The question was at which pressure the density of Sc12MnCoTe4 (P-62m) would reach 5.14 g/cm³, within 0.02 g/cm³, and we answered it with SevenNet-l3i5 calculations in SevenNet 0.13.0. Only the settings 0, 2, 4, 6 and 8 GPa are admissible for the calculations.

We opened with a run at 0 GPa. It returned 4.89 g/cm³.

Since pressure raises the density, and our value was too low, we went to 4 GPa next. It came out at 5.14 g/cm³. That fell inside the tolerance, and we were done after two runs.